The task is to find a crystal among 10 crystals that contain nitrogen whose band gap is 0.93 eV. A deviation of 0.06 eV is allowed. We calculate one candidate after another with rVV10 in the unnamed code. The table below lists the candidates with their known mean atomic mass.

```
candidate    structure  mean atomic mass (u)
H2SeC4N         P2_1/c                    18
B6SbN5             R32                    21
AlGaBN3          P-3m1                    25
GaBPN             Amm2                    31
Al5BAsN5          P3m1                    24
AlBN2               Cm                    16
InBN2            P-6m2                    38
NiBN2            P-6m2                    24
H12C22SN2O2        P-1                     9
GaInSbN             Cm                    80
```

For crystals that contain nitrogen, earlier results link two properties. A higher mean atomic mass mostly comes with a smaller band gap. We pick candidates with this in mind.

We start with GaInSbN. The result is 0.00 eV. This is too low. So we pick a crystal with a lower mean atomic mass: InBN2, with 38 u. It gives 0.00 eV. The result is below the target. The next candidate should have a lower mean atomic mass. We take AlBN2, whose mean atomic mass is 16 u. It gives 0.91 eV. This crystal meets the tolerance. The search ends after three runs.